**Biaxial strain in the (001) plane needed for NaNiSe2 (C2/c) to reach a target in-plane stress**

The task was to find the biaxial strain in the (001) plane at which the in-plane stress of NaNiSe2 (C2/c) reached 1.17 GPa, within 0.10 GPa. This was determined with PBEsol calculations in VASP. The calculations could be set up at -2, -1, +1 and +2 % and at no other settings.

Run one was done at -1 % and gave -0.69 GPa.
The last result was too low. The next setting, +2 %, was chosen on the side indicated by the fact that more stretching needs more tensile stress. It gave 1.21 GPa.
The run at +2 % gave 1.21 GPa, which met the target of 1.17 GPa. In total, two runs were needed.
By interpolating between the runs, 1.17 GPa itself corresponded to roughly +1.94 %.